Sought here is the strain along [111] under uniaxial stress at which ZnTe (zinc blende) attains a band gap of 0.97 eV, within 0.01 eV, as calculated with LDA+SOC in VASP. For this search, the permitted settings are 0, +0.5, +1 and +1.5 % and no others.

At 0 %, the first run gives 1.00 eV. Because the opening run already used the outermost setting and came out too high, the search could move in one direction only. The next run used +0.5 %, with the result 0.97 eV. That is close enough to 0.97 eV, so the search stops after two runs.